Matching a wanted lattice parameter a within crystals of space group F222

There are 11 crystals of space group F222 to choose from. We want a lattice parameter a of 4.8035 Å, with a tolerance of 0.0200 Å. SIESTA 5.4.2 computes one candidate at a time with PBEsol. We already know the mean atomic mass of every candidate. The table lists these values.

| candidate | mean atomic mass (u) |
|---|---|
| LuVGe4 | 86.07 |
| ScNbGe4 | 71.40 |
| ZrVGe4 | 72.11 |
| VNiSi2Ge2 | 51.84 |
| NbNiSi2Ge2 | 58.84 |
| ScNbGa4 | 69.46 |
| ZrTiSi4 | 41.91 |
| ZrNiSi2Ge2 | 58.56 |
| ZrTiSi2Ge2 | 56.75 |
| TiNiSi2Ge2 | 51.33 |
| HfNiSi2Ge2 | 73.10 |

Earlier results for crystals of space group F222 show a pattern. Those with a higher mean atomic mass mostly have a larger lattice parameter a. This guides the choice. We start with ZrNiSi2Ge2. The result is 4.9717 Å. The result lies above the target. So we move to a lower mean atomic mass. TiNiSi2Ge2, with 51.33 u, gives 4.7926 Å. This crystal fits. The search is complete after two runs.